The aim is to find the pressure that brings the density of MoSi2 (I4/mmm) to 6.621 g/cm³, within 0.020 g/cm³. Each run is an r2SCAN calculation in the unnamed plane-wave code. For reference, the available settings are 0, 3, 6 and 12 GPa, and no others.

A first run is made at 0 GPa. The result is 6.303 g/cm³.

So far the result is too low, and pressure raises the density. The search therefore continues with 3 GPa, and the value becomes 6.388 g/cm³.

A straight line through the last two runs reaches the target at about 11.2 GPa. The nearest available setting is 12 GPa, which gives 6.623 g/cm³.

This falls within the tolerance, so the search is complete.